Using MEAM in LAMMPS, we look for the biaxial strain in the (001) plane that brings the density of Mn3Fe2Ni5 (P4/mmm) to 8.121 g/cm³, within 0.004 g/cm³. Keep in mind that the settings are fixed in advance. Only -0.75, 0, +0.75 and +1.5 % can be used.

We start at +1.5 %. This gives 8.041 g/cm³.

We know that stretching a crystal usually lowers its density. With the current value too low, this points to +0.75 % as the next setting, which gives 8.073 g/cm³.

The value moved toward the target, though not far enough. So we continue to 0 %, which gives 8.100 g/cm³.

The last two runs define a straight line, which crosses the target at about -0.58 %. At -0.75 %, the nearest available setting, the result is 8.123 g/cm³.

This is within the tolerance. The search ends at -0.75 %, with a value of 8.123 g/cm³.